# Cu (fcc): setting the mean nearest-neighbour distance through the choice of pressure

The aim was a mean nearest-neighbour distance of 2.4776 Å for Cu (fcc), to within 0.0030 Å, by adjusting the pressure. The calculations used PET-MAD-S 1.6 in UPET. Runs are possible at 0, 2.5, 5, 7.5 and 10 GPa and at no other settings.

At 0 GPa, the calculation gives 2.5308 Å.

At this point the result is too high. It is known that pressure usually brings the atoms closer together, so the search moves to 2.5 GPa. This gives 2.5154 Å.

A straight line through the last two runs reaches the target at about 8.6 GPa. The nearest available setting is 7.5 GPa, which gave 2.4883 Å.

Linearly, the target would be reached at about 9.5 GPa. The nearest setting available is 10 GPa, and it yields 2.4764 Å.

That is close enough to the target of 2.4776 Å, and the search concludes after four runs.